Finding the biaxial strain in the (110) plane that gives Co2Ni3Cu3 (P4mm) the wanted density

The task was to determine the biaxial strain in the (110) plane that brings the density of Co2Ni3Cu3 (P4mm) to 8.994 g/cm³ within 0.010 g/cm³. I used SevenNet-0 in SevenNet for this. Please keep in mind that the runs are restricted to -1, 0, +1 and +2 %.

The calculation at 0 %, the first of the series, gave 9.017 g/cm³. It is known that stretching a crystal usually lowers its density. As the value was too high, the next run used +1 %, and the result was 8.964 g/cm³. I was not able to find a setting that reaches the target. The results for 0 % and +1 %, which are adjacent among the available settings, bracket 8.994 g/cm³ without either being within the tolerance. The closest result is that of 0 %, 9.017 g/cm³. On a straight line between the two, the target would be reached at about +0.4 %.